The biaxial strain in the (0001) plane at which the band gap of Sc2AlGaO6 (P-6m2) reaches 3.242 eV, within 0.007 eV, is sought by calculations with PBEsol in ABINIT. Calculations are available for -3.6, -2.4, -1.2 and 0 % only.

At 0 %, the first run yields 3.200 eV. Since the value at the extreme setting was already too low, the search is limited to the settings on one side. -1.2 % is tried next and gives 3.243 eV. The target of 3.242 eV is met within the tolerance, and the search is stopped. An interpolation between the runs gives about -1.17 % as the setting for exactly 3.242 eV.